In this part we want to find the biaxial strain in the (110) plane at which the density of ZrO2 (P4_2/nmc) reaches 6.239 g/cm³, within 0.020 g/cm³. To answer this we ran calculations with PET-OMAD-S in UPET. Only the settings -2, -1, 0, +1 and +2 % were possible for the runs.

At 0 %, the result is 6.155 g/cm³.

Our current value is too low. From physics we expect that stretching a crystal usually lowers its density. Following that, we chose -1 %, and it gave 6.253 g/cm³.

We stopped here, since this result is within the tolerance. In total the search took two runs.

An interpolation between the runs puts the exact value of 6.239 g/cm³ at about -0.86 %.